## Matching a set change in volume per atom within point defects in crystals that contain hafnium

Which of 16 point defects in crystals that contain hafnium has a change in volume per atom of 0.920 %, within 0.200 %? The change in volume per atom is calculated for one candidate at a time with PBE+D3(BJ) in GPAW. The table lists the distance to the site's neighbours of every candidate, taken from earlier calculations.

```
candidate   crystal structure                                                                defect  mean distance to neighbours (Å)
HfTeS                    P3m1                                             I-doped, cell of 27 atoms                             2.92
Zr2HfSeS5                P3m1                                            As-doped, cell of 36 atoms                             2.73
ZrHfTe2Se2               P2/m                                                                25% Sb                             2.90
ZrHfSe4                 P-3m1                                            Cl-doped, cell of 36 atoms                             2.69
HfSe2               CdI2 type                                                               5.56% P                             2.54
HfTiS4                  P-3m1                                            Bi-doped, cell of 24 atoms                             2.96
ZrHfNbS6                   Cm                                                               16.7% P                             2.52
ZrHfS4                  P-3m1                                            Se-doped, cell of 24 atoms                             2.67
ZrHfTe3Se                P3m1                                            As-doped, cell of 36 atoms                             2.63
HfSn2SeS5                P3m1                                                                20% Sb                             3.03
Hf4Te3Se5                  Cm                                                                 20% P                             2.57
HfTi4Se10               P-3m1                                                                10% Sb                             2.89
ZrHf2Se6                P-3m1                                             S-doped, cell of 36 atoms                             2.55
Hf2Se3S                 P-3m1                                            As-doped, cell of 36 atoms                             2.65
Hf2TeSe2S                P3m1  Br-doped, +1.2% biaxial strain in the (0001) plane, cell of 24 atoms                             2.81
HfTe2               CdI2 type                                            In-doped, cell of 27 atoms                             2.96
```

The choice follows a trend seen in earlier results for point defects in crystals that contain hafnium: where the distance to the site's neighbours is larger, the change in volume per atom is mostly larger.

1. The search starts with Bi-doped HfTiS4, which gives 2.843 %.
2. The value is above the target, so Br-doped Hf2TeSe2S comes next. Its distance to the site's neighbours, 2.81 Å, is smaller, and its result is 0.956 %.

It matches the target of 0.920 %. Search complete after two runs.